Using PBEsol in GPAW, I searched for the strain along [010] under uniaxial stress at which the calculated transverse strain of Ta2Nb4AsP5 (Cm) equals −0.7 % to within 0.1 %. Calculations can be carried out only at the following settings: -2, -1, +1 and +2 %.

The first run, at +1 %, gave −0.3 %. Given that a crystal that is stretched in one direction usually shrinks across it, and that the value so far was too high, the appropriate next setting was +2 %. At this setting I found −0.6 %. The result agrees with the target within the tolerance, and the search was complete after two runs.